One candidate at a time, SevenNet-l3i5 calculations in SevenNet 0.13.0 give the elastic constant C44 of 10 crystals of space group P4/mmm that contain sulfur until one reaches 14 GPa, within 1 GPa.

Candidates and their formation energy, from earlier calculations:

\begin{tabular}{lr}
\hline
candidate & formation energy (eV/atom) \\
\hline
Cd4Te2SeS & -0.352 \\
BaCaW2S6 & -0.815 \\
Mg4Te2SeS & -0.977 \\
SnPb3Te3S & -0.387 \\
GeSnS2 & -0.284 \\
Zn4Te2SeS & -0.268 \\
TlBiSeS & -0.243 \\
CaHfSO2 & -2.663 \\
Eu2TeS & -1.822 \\
Hg4Te2SeS & 0.008 \\
\hline
\end{tabular}

For crystals of space group P4/mmm that contain sulfur, a higher formation energy has mostly come with a lower elastic constant C44 in earlier results, and the choice uses this.

First up: Eu2TeS. Result: 17 GPa. To bring the value down, the next candidate has a higher formation energy: Mg4Te2SeS (-0.977 eV/atom). It returns 29 GPa. Formation energy pointed one way, but the result for Mg4Te2SeS went the other. The rule of thumb has limits. To bring the value down, the next candidate has a higher formation energy: Hg4Te2SeS (0.008 eV/atom). It returns 14 GPa. This is the crystal that was looked for.